### Search of crystals that contain barium for a given formation energy

Target: a formation energy of −0.571 eV/atom within 0.100 eV/atom, among 12 crystals that contain barium. Each candidate is calculated in turn with MACE-MPA-0 in MACE 0.3.16.

Earlier calculations give the following values of volume per atom for the candidates:

```
candidate    structure  volume per atom (Å³)
BaNbIr6Si4      P6/mmm                16.492
BaZrAl2O6       P4/mmm                10.875
Ba2SnPbO6         C2/m                15.521
Ba3ZnP2S        P4/mmm                33.809
BaZrO3            Imma                15.410
BaSrHfPbO6        Pmmm                15.255
BaCu2GeO4        P-3m1                16.846
Ba2Sn             Pnma                43.436
Ba2IrO4         I4/mmm                15.971
Ba3Zr3In2C2      P-4m2                26.762
BaSrGe2O6       P4/mmm                12.006
BaCaYSbO6        F-43m                14.966
```

Among crystals that contain barium, those with a larger volume per atom have mostly had a higher formation energy in earlier results, and the choice of candidates follows this.

The first candidate is Ba3ZnP2S, with a formation energy of −1.209 eV/atom.

Too low, hence a larger volume per atom. Ba2Sn, at 43.436 Å³, gives −0.614 eV/atom.

This crystal meets the target −0.571 eV/atom within the tolerance and ends the search after two runs.